# Screening crystals of space group Amm2 for a target bulk modulus

Out of 12 crystals of space group Amm2, one is sought whose bulk modulus equals 77.4 GPa within 7.0 GPa. The bulk modulus is computed candidate by candidate with MACE-MPA-0 in MACE 0.3.16. The table below lists the volume per atom for each candidate. These values come from earlier calculations.

```json
[
  {"candidate": "HfWSi4", "volume per atom (Å³)": 15.05},
  {"candidate": "Al2In4B2Sb7As", "volume per atom (Å³)": 28.93},
  {"candidate": "Mg2ZnHgO4", "volume per atom (Å³)": 14.29},
  {"candidate": "ScNbGa2Sb2", "volume per atom (Å³)": 20.02},
  {"candidate": "ZrTiSe3S", "volume per atom (Å³)": 24.11},
  {"candidate": "La2Zn3Pt3", "volume per atom (Å³)": 20.69},
  {"candidate": "TiVSi4", "volume per atom (Å³)": 13.49},
  {"candidate": "Ni2Pd2PtRuSi3", "volume per atom (Å³)": 13.16},
  {"candidate": "MnFePdPt5", "volume per atom (Å³)": 15.09},
  {"candidate": "Fe3Ni2IrB6", "volume per atom (Å³)": 8.32},
  {"candidate": "PdPt5SiGe2", "volume per atom (Å³)": 15.37},
  {"candidate": "Na12CuAgAu2O8", "volume per atom (Å³)": 18.27}
]
```

Earlier work on crystals of space group Amm2 links the volume per atom to the bulk modulus inversely. Where the volume per atom is larger, the bulk modulus mostly falls. This guides the selection.

The first candidate is Al2In4B2Sb7As. Its bulk modulus comes out as 51.5 GPa.

Since the result is too low, a candidate with a smaller volume per atom is chosen. ZrTiSe3S has a volume per atom of 24.11 Å³ and gives 59.5 GPa.

Fitting a straight line through the last two results points to a volume per atom of about 13.33 Å³. TiVSi4 is the closest candidate left, at 13.49 Å³, and gives 126.0 GPa.

Drawing a straight line through the two latest results gives a volume per atom of roughly 21.25 Å³. Among those left, La2Zn3Pt3 lies nearest, at 20.69 Å³. It yields 76.3 GPa.

With this result the sought crystal is found. The search is complete.